A target Debye temperature among crystals that contain niobium

The aim is to find, among 12 crystals that contain niobium, a crystal whose Debye temperature comes to 727 K within 20 K. The Debye temperature of one candidate at a time is calculated with PBEsol in the unnamed plane-wave code.

Earlier calculations give the volume per atom of each candidate, and these values are listed in the following table.

| candidate | volume per atom (Å³) |
|---|---|
| Li2TaNbO6 (P4/m) | 11.3 |
| Ta2NbN3 (Amm2) | 10.6 |
| NbGaF6 (R-3) | 22.3 |
| Li2NbVO6 (R-3) | 9.8 |
| Nb4VC2N3 (P-6m2) | 10.5 |
| NbMoN2 (Imm2) | 10.3 |
| TaNbC2 (P-3m1) | 11.6 |
| Nb2MnGe (Ama2) | 14.8 |
| TiNbRhMo (F-43m) | 15.3 |
| LiTaNbAgO6 (R3) | 11.5 |
| NbCu6Mo (P4/mmm) | 12.7 |
| NbO2 (I4_1/a) | 11.6 |

Since earlier results for crystals that contain niobium show that those with a larger volume per atom mostly have a lower Debye temperature, the volume per atom served as a guide in choosing the next candidate. Calculating Ta2NbN3 first yields a Debye temperature of 656 K. Being below the target, this calls for a smaller volume per atom. The next candidate is therefore Li2NbVO6, whose volume per atom of 9.8 Å³ leads to 754 K. The last two results, joined by a straight line, point to a volume per atom of about 10.0 Å³. Since NbMoN2 comes nearest among those left, with 10.3 Å³, it is calculated next and gives 756 K. With NbMoN2, the result moved the wrong way despite the rule of thumb, so other factors besides the volume per atom play a part. The search is continued. Being above the target, this calls for a larger volume per atom. The next candidate is therefore Nb4VC2N3, whose volume per atom of 10.5 Å³ leads to 728 K. This crystal is the one that was looked for, and the search stopped here.